Finding the biaxial strain in the (001) plane that gives ZrI4 (P-43m) a chosen band gap

At which biaxial strain in the (001) plane does the band gap of ZrI4 (P-43m) reach 2.735 eV, within 0.009 eV? Calculations with mBJ in VASP 6.6.1 answer this. Before the calculations, all structures were relaxed with rev-vdW-DF2. Calculations are available only at -2, -1, 0, +1 and +2 %.

At 0 %, the first result is 2.757 eV. The value is too high. With only one run, the direction is unclear. A run at +2 % gives 2.763 eV. The last run moved further from the target. The search turns to -1 %. This yields 2.710 eV. The results for -1 % and 0 % lie on either side of the target of 2.735 eV. These two settings are neighbours, so no setting between them is available. Neither result is within the tolerance. The nearer one is 0 %, at 2.757 eV. A straight line between them gives about -0.5 %.

A full list of the runs follows. The table keeps the order in which they were made.

```json
[
  {"strain (%)": 0, "band gap (eV)": 2.757},
  {"strain (%)": 2, "band gap (eV)": 2.763},
  {"strain (%)": -1, "band gap (eV)": 2.710}
]
```